Calculations with PBE in SIESTA are used to find which of 10 crystals of space group P3m1 that contain nitrogen has a density of 5.6 g/cm³. Candidates are taken one by one, and a deviation of up to 0.4 g/cm³ is accepted.

The known mean atomic masses of the candidates are listed below.

```
candidate  mean atomic mass (u)
ZrW3N4                    87.35
VW3CN3                    82.06
Y3GaN4                    49.06
ScIn3N4                   55.68
ScAl2InN4                 33.72
TaMoN                     96.97
Ga2B3SbN6                 31.47
Al3AsPN                   33.47
AlB2PN2                   17.93
GaIn5N6                   60.66
```

Previous results for crystals of space group P3m1 that contain nitrogen suggest a link: a higher mean atomic mass mostly comes with a higher density. The choice of candidates follows this. For a start, ScAl2InN4 is taken. Its density is 4.3 g/cm³. The result is below the target. A crystal with a higher mean atomic mass is next, Y3GaN4 at 49.06 u, and it gives 4.9 g/cm³. A straight line through the last two results puts the target at a mean atomic mass of about 66.96 u. Of the remaining candidates, GaIn5N6 comes nearest, with 60.66 u, and gives 6.4 g/cm³. By a linear estimate from the last two results, the target lies near a mean atomic mass of 54.47 u. The closest candidate left is ScIn3N4 (55.68 u). It gives 5.8 g/cm³. This is the crystal the search was aiming for.